Question: at what biaxial strain in the (0001) plane is the band gap of Y3AlCdS7 (P6_3) equal to 4.06 eV, within 0.01 eV? Method: PBE0@PBE calculations with GPAW. The crystal structures were relaxed beforehand with another method, PBEsol. Keep in mind that runs can be done at -0.75, 0, +0.75 and +1.5 % and nowhere in between.

The first run, at 0 %, gives 3.98 eV. The result lies below the target. A second run at -0.75 % shows which way to go: it gives 3.93 eV. A straight line through the last two runs reaches the target at about +1.20 %. The nearest available setting is +1.5 %, which gives 4.06 eV. That is close enough to 4.06 eV, so we stop.